Finding the thickness of a film with (001) faces that gives YP (rock salt) a chosen mean nearest-neighbour distance

What thickness of a film with (001) faces brings the mean nearest-neighbour distance of YP (rock salt) to 2.764 Å? We accept anything within 0.001 Å and find it with PBEsol calculations in the unnamed plane-wave code. The list of possible settings is short: 8.4, 11.2, 14 and 16.8 Å. Nothing outside that list can be run.

A first run at 16.8 Å gives 2.773 Å.

Since the first run sat at one end of the range and its value was already too high, there is only one direction left to go. So we move to 11.2 Å, which gives 2.764 Å. This is close enough to 2.764 Å, and we can stop after two runs.